The question was which of 11 crystals of space group P2_1/c has a band gap of 2.027 eV, to within 0.080 eV. I calculated the band gap for one candidate at a time with PBEsol in GPAW. For each candidate, the mean nearest-neighbour distance is known from earlier work, and I've listed it below.

| candidate | mean nearest-neighbour distance (Å) |
|---|---|
| Sn2Sb2O7 | 1.9420 |
| MnRhS4 | 2.2368 |
| TaFeO4 | 1.9815 |
| RhBi2 | 2.6993 |
| LuScAl2Se6 | 2.4986 |
| OsSbSe | 2.5005 |
| IrRuO4 | 1.9729 |
| SnSiO4 | 1.8265 |
| NaBS2 | 2.0445 |
| CaMgO4 | 1.7134 |
| PdSeS | 2.2826 |

Earlier results for crystals of space group P2_1/c show that those with a larger mean nearest-neighbour distance mostly have a smaller band gap, and I used that to guide the choice. The search began with PdSeS, giving 0.000 eV. The value falls short, which calls for a smaller mean nearest-neighbour distance. CaMgO4, with 1.7134 Å, gave 3.478 eV. A straight line through the last two results puts the target at a mean nearest-neighbour distance of about 1.9509 Å. Of those left, Sn2Sb2O7 comes nearest with 1.9420 Å, and it gave 1.532 eV. Drawing a straight line through the two latest results gives about 1.8839 Å for the mean nearest-neighbour distance. SnSiO4, at 1.8265 Å, is the nearest of the remaining crystals, and its result was 2.092 eV. This crystal fits the target, so no further candidates needed checking.